At which biaxial strain in the (010) plane does TiVP2 (Imm2) have a volume per atom of 14.41 Å³, to within 0.02 Å³? Calculations with SevenNet-0 in SevenNet 0.13.0 are used to answer this. Runs are possible only at the following settings: 0, +0.8, +1.6 and +2.4 %.

The search begins at +1.6 %, which gives 14.63 Å³.

The value so far is too high. Because stretching a crystal usually gives it more volume, the next run uses 0 %, which gives 14.42 Å³. This lies within the tolerance, so the search ends here.